Search among crystals that contain nickel for a specified formation energy

Which of 9 crystals that contain nickel has a formation energy of −0.06 eV/atom, to within 0.01 eV/atom? Candidates are calculated one after another with TPSS in VASP 6.6.1.

Previous calculations give the following values of the mean nearest-neighbour distance for the candidates.

| candidate | structure | mean nearest-neighbour distance (Å) |
|---|---|---|
| Mn2CoNi | P4/mmm | 2.47 |
| Ni2SeS | R-3m | 2.38 |
| NiRh5 | P-6m2 | 2.61 |
| NiAu | R-3m | 2.67 |
| CoNiIrW | Pmmm | 2.58 |
| FeNiSb | P-62m | 2.52 |
| NiMo3 | Cu3Au type | 2.73 |
| NiIr5 | P-6m2 | 2.65 |
| TiNi3 | Cu3Au type | 2.53 |

The search is guided by earlier results for crystals that contain nickel: in these, a larger mean nearest-neighbour distance is mostly accompanied by a higher formation energy.

Calculated first, Ni2SeS gives a formation energy of −0.15 eV/atom. With the value too low, Mn2CoNi is chosen next for its larger mean nearest-neighbour distance of 2.47 Å. The calculation returns −0.06 eV/atom. The search ends with Mn2CoNi, which gives −0.06 eV/atom and thus lies within the tolerance. In all, two runs were made.